The aim is to find which of 15 crystals that contain gallium has a volume per atom of 15.9 Å³, to within 0.7 Å³. The volume per atom is calculated for one candidate at a time with MACE-MPA-0 in MACE. For each candidate, the mean atomic mass is available in advance, as follows.

```
candidate      structure  mean atomic mass (u)
YAl2GaN4            P3m1                 33.58
ZnGa2SnO6          P-6m2                 41.95
GaSb                Pmmn                 95.74
LaLuGa2O6            R32                 54.93
Lu4AlGa3O12           R3                 56.40
TiGa3             I4/mmm                 64.26
Li8AlGaIn4As2       C2/m                 47.58
GaAuS2              R-3m                 82.70
Lu3Ga5Ni           P-62m                103.58
SrGa2             P6/mmm                 75.69
GaIn5Sb2As4           Pm                 98.92
AlGaInSb2As           Cm                 88.33
AlGa2In2As5        I-4m2                 77.07
AlGa2InAs2N2          Pm                 57.39
GaAuTeS              R3m                106.59
```

Among crystals that contain gallium, a higher mean atomic mass has mostly gone with a larger volume per atom in earlier results. This trend is used to choose which candidate to try.

First to be calculated is GaSb, with a volume per atom of 24.1 Å³.

This is too high, so a crystal with a lower mean atomic mass comes next: TiGa3, whose mean atomic mass is 64.26 u. It gives 15.6 Å³.

This crystal is therefore the one being looked for.